On the pressure required for a given volume per atom of Sr2ZrTiO6 (P4/mmm)

For Sr2ZrTiO6 (P4/mmm), the pressure is sought at which the volume per atom equals 12.915 Å³ within a tolerance of 0.020 Å³. The calculations are done with rigid-ion Morse in LAMMPS. Only the settings 0, 2, 4 and 6 GPa are available for the runs.

The initial calculation at 0 GPa yields 13.214 Å³.

It is known that pressure lowers the volume per atom. As the value so far is too high, the next setting lies on the side this indicates, and the run at 2 GPa gives 13.067 Å³.

Drawing a straight line through the last two points puts the target near 4.1 GPa. The next run is therefore made at 4 GPa, the nearest available setting, and gives 12.929 Å³.

The target is thus met within the tolerance, and the search concludes after three runs.